The task is to find the share of P replaced by Sb at which GaP (zinc blende) has a density of 5.5 g/cm³, within 0.1 g/cm³. Calculations with PBEsol in SIESTA 5.4.2 provide the answer. You can run the calculation only at 0, 25, 50, 75 and 100 %.

A first calculation at 50 % gives 4.9 g/cm³.
The result falls short of the target. A second run at 0 % shows the direction and gives 4.1 g/cm³.
That step made things worse, so you turn back and try 75 %, which yields 5.2 g/cm³.
Drawing a straight line through the last two results puts the target near 95 %. The run at 100 %, the nearest setting, gives 5.5 g/cm³.
With this result the search is complete.